Finding the right share of Cd replaced by Hg for a chosen mean nearest-neighbour distance in CdCN2 (R-3m)

The question here is which share of Cd replaced by Hg brings the mean nearest-neighbour distance of CdCN2 (R-3m) to 1.5139 Å, within 0.0010 Å. We answer it with SCAN+rVV10 calculations in VASP. Results can be obtained for 0, 33.3, 66.7 and 100 % and nothing in between.

We start at 0 % and get 1.5107 Å. The opening run sat at one end of the range of settings, and its value was too low. With only one direction left to explore, we move to 66.7 %, which produces 1.5206 Å. The linear estimate from the last two runs is about 22 %. The nearest setting to that is 33.3 %, and the run there gives 1.5160 Å. Neither 0 % nor 33.3 % works. These neighbouring settings give results on either side of the target of 1.5139 Å, but both fall outside the tolerance. The best we can do is 33.3 %, which gives 1.5160 Å, while a straight line between the two results crosses the target at about 20 %.

Here is the full list of runs, set out in the order in which they were made.

```
share replaced (%)  mean nearest-neighbour distance (Å)
0                                                1.5107
66.7                                             1.5206
33.3                                             1.5160
```